Which of 13 crystals of three elements has a Debye temperature of 208.5 K, within 10.0 K? We calculate the Debye temperature with SevenNet-0 in SevenNet, one candidate after another. Previous calculations already determine the volume per atom for every candidate, which the table summarises.

| candidate | structure | volume per atom (Å³) |
|---|---|---|
| TaNbN2 | Pc | 11.03 |
| Ag2AuSn | P3m1 | 20.29 |
| ScTaCo2 | P4/mmm | 14.91 |
| K2CaH4 | I4/mmm | 19.78 |
| CaAgP | P-62m | 20.27 |
| YScTe2 | R-3m | 27.50 |
| Ge6SeS5 | P2/m | 21.04 |
| GaBiO3 | P6_3/mmc | 13.85 |
| LiGaSe2 | I-42d | 24.25 |
| Hf2Nb3N5 | I4/mmm | 11.38 |
| MnFe3Ni12 | P4/mmm | 11.10 |
| VSn3O8 | Immm | 12.00 |
| Al2SeS | Pmn2_1 | 25.04 |

The choice follows a trend from earlier results for crystals of three elements: where the volume per atom is larger, the Debye temperature is mostly lower.

1. The first candidate is GaBiO3, and its Debye temperature comes out as 324.2 K.
2. Since the result is too high, the next candidate has a larger volume per atom. We choose K2CaH4 (19.78 Å³) and obtain 369.2 K.
3. The result for K2CaH4 moves away from the target, against the rule of thumb, so the volume per atom does not decide the matter on its own. Since the result is too high, the next candidate has a larger volume per atom. We choose YScTe2 (27.50 Å³) and obtain 208.0 K.

The value lies within the tolerance, so this is the crystal in question and no further candidates need checking.